# Locating a given density among crystals that contain hafnium

This record addresses the following question: which of 12 crystals that contain hafnium has a density of 6.4 g/cm³, within 0.2 g/cm³? The density is calculated for one candidate at a time with SevenNet-0 in SevenNet. The candidates and their known mean atomic mass are as follows.

```
candidate              mean atomic mass (u)
ZrHf5N6 (C2/m)                           89
Ba3Sc2HfO9 (P-3m1)                       55
Sr2HfTiO6 (P4/mcc)                       50
HfTe2 (CdI2 type)                       145
Hf2TiC3 (I4/mmm)                         73
HfSiGe2O8 (Pmmm)                         40
HfTa2Si6 (C222)                          79
HfSnO4 (Cmmm)                            60
ZrHf3Al12 (Amm2)                         59
HfTi2SiO8 (Pmmm)                         36
HfCuSb (half-Heusler)                   121
Hf3Si3N8 (C2)                            52
```

In earlier results for crystals that contain hafnium, the density was mostly higher when the mean atomic mass was higher. This tendency is used to select among the candidates.

For HfTi2SiO8, the first crystal calculated, the density is 5.6 g/cm³. This result is too low. A crystal with a higher mean atomic mass is therefore next. This is Sr2HfTiO6, with a mean atomic mass of 50 u. It gives 6.3 g/cm³. This crystal is the one that was sought, and the search ends here.